## Dependence of the transverse strain of AgCl (rock salt) on the strain along [001] under uniaxial stress

For AgCl (rock salt), the strain along [001] under uniaxial stress is varied until the calculated transverse strain equals -0.6 % within 0.1 %. All runs use PBE in Quantum ESPRESSO. Calculations are available only at the settings -1.6, -0.8, +0.8 and +1.6 %.

A first calculation at -1.6 % gives a value of 0.7 %.

It is established that a crystal that is stretched in one direction usually shrinks across it. Since the value so far is too high, the search moved to -0.8 %, where the calculation gave 0.3 %.

A straight line fitted to the previous two runs crosses the target at about +1.00 %. The next calculation uses the closest available setting, +0.8 %, and yields -0.3 %.

From the last two runs, a linear estimate puts the target at roughly +1.60 %. At +1.6 %, the nearest setting available, the result is -0.6 %.

This meets the target of -0.6 % within the tolerance, and the search concludes after four runs.